## Screening crystals of space group P-6m2 for a target formation energy

We look for a crystal with a formation energy of -1.0207 eV/atom, within 0.0700 eV/atom, among 8 crystals of space group P-6m2. Each candidate is calculated separately with PBEsol, using ABINIT 10.8.3.

The volume per atom of each candidate is already known from earlier calculations and is listed in the table below.

```
candidate  volume per atom (Å³)
SrCdSi                     26.1
Mo2P3                      15.2
Sc2GaInO6                  11.9
MgZnO2                     11.1
Nb3VN4                     10.0
MgSnO2                     15.5
SrAlSi                     24.1
ScGaN2                     12.1
```

Previous work on crystals of space group P-6m2 indicates that a larger volume per atom usually accompanies a higher formation energy. This relation helps decide which candidate to try next.

For MgZnO2, the first candidate, the result is -2.0656 eV/atom.

The value is below the target. The next candidate therefore has a larger volume per atom: MgSnO2, at 15.5 Å³, gives -1.5247 eV/atom.

The result lies below the target, so the next choice is SrAlSi, with a larger volume per atom of 24.1 Å³. This gives -0.4191 eV/atom.

The search for a crystal with a target of -1.0207 eV/atom stops here without a result. Judging from the computed values and the guiding rule, such a crystal would need a volume per atom between 15.5 Å³ and 24.1 Å³, and no candidate left to try lies in that interval. The nearest value came from MgSnO2, which reached -1.5247 eV/atom.